Using PBEsol in VASP, the band gap was computed candidate by candidate to find, among 11 crystals of four elements, one at 3.638 eV within 0.100 eV. The following table lists the candidates together with their mean nearest-neighbour distance, taken from earlier calculations.

\begin{tabular}{lrr}
\hline
candidate & structure & mean nearest-neighbour distance (Å) \\
\hline
Ni4Pt3IrSi8 & Pm & 2.33 \\
Ta2VWN4 & P3m1 & 2.15 \\
Si4GeSnO12 & C222 & 1.64 \\
Ta3AlSi2C5 & Cm & 1.96 \\
HfSi2SnO8 & Imm2 & 1.81 \\
GaBAsN & Cm & 1.81 \\
TiV2CN2 & P-6m2 & 2.08 \\
TiGeN2O & Cc & 1.80 \\
LaYCF & R3m & 2.49 \\
Sc3Al2InN6 & Amm2 & 2.01 \\
ScAl3In2N6 & P31m & 1.95 \\
\hline
\end{tabular}

Among crystals of four elements, a larger mean nearest-neighbour distance had mostly gone with a smaller band gap in earlier results, and this was used to select the next candidate.

First, 0.956 eV was obtained for GaBAsN. As the result was too low, Si4GeSnO12 followed, with a smaller mean nearest-neighbour distance of 1.64 Å. It gave 3.603 eV. This crystal was accordingly the one sought, and no further candidates were examined after two runs.